This search looks for the biaxial strain in the (100) plane at which the in-plane stress of GaCdPd10As2 (Pmmm) hits -0.8 GPa to within 0.2 GPa, using r2SCAN as implemented in VASP 6.6.1. The setup allows runs at -1, -0.5, +0.5 and +1 % and at nothing in between.

The first run, at -1 %, gives -1.9 GPa.

Our last value was too low, and since more stretching needs more tensile stress, we know where to look next. The run at -0.5 % gives -0.9 GPa. That is within the tolerance, so the search ends here.